Which of 13 crystals that contain hydrogen has a volume per atom of 23.50 Å³, within 0.70 Å³? The volume per atom is determined for one candidate at a time with VASP using r2SCAN.

The following table records the mean atomic mass, already known for every candidate.

```
candidate	structure	mean atomic mass (u)
CoHO2	Cmcm	23
KMgScH6	P-6m2	13
Na2PtH6	Fm-3m	27
CsBaH3	cubic perovskite	55
H4NF	P6_3mc	6
TiH2	I4/mmm	17
Cs2RbBiH6	Fm-3m	57
VHO2	Cmcm	21
BaH2	Pnma	46
SrAlGeH	P3m1	47
Na2PHO4	P2_1	18
Zr4HF3	I-42m	53
LiTeH	Pmc2_1	45
```

Earlier results for crystals that contain hydrogen point to a common trend: where the mean atomic mass is higher, the volume per atom is mostly larger as well. This relation guided the choice of candidates.

1. The first candidate is H4NF, whose volume per atom comes out as 10.02 Å³.
2. Since the target is undershot, the next candidate is LiTeH, whose mean atomic mass is higher at 45 u, and it returns 23.53 Å³.

This value matches the target of 23.50 Å³ within the tolerance, so this crystal is the one sought.